This page records a search for the share of Pb replaced by Ge that brings the bulk modulus of Mg2Pb (antifluorite) to 39.43 GPa (tolerance 0.70 GPa), using PBEsol in VASP 6.6.1. I have 0, 25, 50, 75 and 100 % to choose from when setting up runs, and nothing in between.

At 50 % the result is 45.55 GPa.
Since the result is too high and I could not yet tell which way to move, I tried 25 %: 41.86 GPa.
A straight line through the last two runs reaches the target at about 9 %. The nearest setting available is 0 %, which gives 39.00 GPa.
This lies within the tolerance, which ends the search after three runs.